Which of the 11 crystals of space group P312 has a band gap of 1.1 eV? A result within 0.1 eV is accepted, and the band gap is obtained for each candidate separately from PBEsol calculations in FLEUR MaX-R8.1. Prior to these calculations, each crystal structure was relaxed with PBE.

The mean atomic mass of each candidate is already known and is listed below.

```
candidate  mean atomic mass (u)
PbSbAsO6                   55.5
LaTiTaO6                   51.5
LaHfTaO6                   66.0
TaAl10W                    52.9
NbAl10W                    45.5
LiPtClO6                   37.1
Al10WMo                    45.8
NaCaLaBr6                  75.7
NaCaLaI6                  107.0
LiNiClO6                   21.9
TiAl10W                    41.8
```

Among crystals of space group P312, a higher mean atomic mass has mostly been found to go with a larger band gap. The choice of candidates is guided accordingly.

1. The search is begun with LaTiTaO6, for which 3.4 eV is obtained.
2. This is too high, so a crystal with a lower mean atomic mass is taken next: LiNiClO6, whose mean atomic mass is 21.9 u. It gives 1.1 eV.

This crystal meets the target within the tolerance, and no further candidates are examined after two runs.